The aim is to find, among 10 point defects in crystals that contain boron, one whose substitution energy equals 7.158 eV within 0.200 eV. Candidates are calculated one at a time with PBE, using VASP. Earlier calculations give the distance to the site's neighbours for every candidate, as listed in the following table.

```
candidate  crystal structure                      defect  mean distance to neighbours (Å)
WB2                 P6_3/mmc   P-doped, cell of 48 atoms                             1.86
LaNiBN                P4/nmm  Fe-doped, cell of 32 atoms                             2.08
B2PN                      Cm   S-doped, cell of 24 atoms                             1.94
FeB4                    Pnnm  Mo-doped, cell of 40 atoms                             2.23
Ga2InBP4                P3m1  Cd-doped, cell of 32 atoms                             2.49
Ni2B                  I4/mcm  Zn-doped, cell of 24 atoms                             2.51
AlB2P3                  P3m1  Zn-doped, cell of 24 atoms                             2.28
BN               zinc blende  Zn-doped, cell of 54 atoms                             1.82
B2AsN                  P-4m2  Te-doped, cell of 32 atoms                             2.15
LaAl2Ru2B             P4/mmm  Co-doped, cell of 24 atoms                             2.05
```

Among point defects in crystals that contain boron, a larger distance to the site's neighbours mostly goes with a lower substitution energy, according to earlier results. The search uses this trend. As the first candidate, P-doped WB2 has a substitution energy of 4.546 eV. Since the result falls short of the target, the next candidate has a smaller distance to the site's neighbours. This is Zn-doped BN (1.82 Å), which gives 7.278 eV. With a result matching 7.158 eV, this crystal is the one sought, identified after two runs.